One at a time, 11 crystals that contain scandium are calculated with LDA in Quantum ESPRESSO until one shows a band gap of 1.205 eV, within 0.200 eV. Listed below is the volume per atom of each candidate, taken from earlier calculations.

```
candidate  structure  volume per atom (Å³)
YSc2InN4      I4/mmm                 12.07
Y2ScGaN4         R3m                 11.97
YScInN3         Imm2                 12.38
ScZr2B6         R-3m                  9.80
Sc3Ni2Pt       P-3m1                 15.43
Sc2AlGaO6         Cm                 10.06
Sc2NiPd      Heusler                 15.81
Sc2TiSiO7         Cm                 11.85
Sc4CuAg3       Im-3m                 17.97
ScAu       CsCl type                 18.27
ScTaO4          P2/c                 11.26
```

Earlier results for crystals that contain scandium show that those with a larger volume per atom mostly have a smaller band gap, which guides the choice among these candidates. The first candidate is Sc4CuAg3, and its band gap comes out as 0.000 eV. With the result below the target, Sc2NiPd is chosen for its smaller volume per atom of 15.81 Å³. It gives 0.000 eV. Next, because the value is too low, comes YScInN3, whose volume per atom of 12.38 Å³ is smaller. Its result is 1.088 eV. The crystal thus meets the target within the tolerance, and the search ended.